B2PN (P3m1): setting the band gap by share of P replaced by As

For B2PN (P3m1), the share of P replaced by As is varied until the band gap reaches 0.664 eV, within 0.060 eV. Each value comes from GFN1-xTB in tblite 0.8.0. Runs are only possible at the settings 0, 33.3, 66.7 and 100 %.

The search begins at 66.7 %, with a result of 0.298 eV.
The value is too low. With a single point the direction is unclear, so we try 0 %, which gives 1.177 eV.
A straight line through the last two runs reaches the target at about 39 %. The nearest available setting is 33.3 %, which gives 0.696 eV.
This matches the target of 0.664 eV within tolerance. The search stops after three runs.